### AlN (wurtzite): adjusting thickness of a film with (10-10) faces to reach a given surface energy

At what thickness of a film with (10-10) faces does AlN (wurtzite) have a surface energy of 2.175 J/m², to within 0.007 J/m²? I find out with calculations in Quantum ESPRESSO, using PBEsol. For this question I am restricted to runs at 5.4, 8.1, 10.8 and 13.5 Å.

The run at 8.1 Å comes first and gives 2.295 J/m².

Too high. To find the direction I need a second point, and at 5.4 Å I obtain 2.170 J/m². This meets the target of 2.175 J/m² within the tolerance, so no further run is needed.